# Finding the biaxial strain in the (0001) plane that gives W4Se5S3 (P3m1) a wanted volume per atom

At which biaxial strain in the (0001) plane does the volume per atom of W4Se5S3 (P3m1) reach 19.62 Å³, within 0.06 Å³? We answer this with PET-MAD-S 1.6+D3(BJ) calculations in UPET 0.3.1. The choice is limited to -2, -1, 0, +1 and +2 %, the only settings at which runs can be made.

A first run at −2 % gives 19.05 Å³. The current value is too low. Since stretching a crystal usually gives it more volume, we choose −1 %, and the result is 19.34 Å³. A straight line through the last two runs reaches the target at about 0.0 %. The nearest available setting is 0 %, which gives 19.65 Å³. That is close enough to the target of 19.62 Å³, and we are done after three runs.